Task: find the strain along the line at right angles to a shortest lattice vector under uniaxial stress at which the band gap of Cu2WS4 (single layer) reaches 1.54 eV, within 0.01 eV. Calculations with PBEsol in VASP answer this. Runs are possible only at 0, +1, +2 and +4 %.

Starting at 0 % yields 1.61 eV. Already at an end of the range, the first run gave a value that is too high. That leaves settings on one side only. Next is +2 %, which gives 1.58 eV. By a linear estimate, the target lies near +4.7 %. The next run uses the nearest setting, +4 %, and returns 1.53 eV. Close enough to 1.54 eV. The search stops after three runs.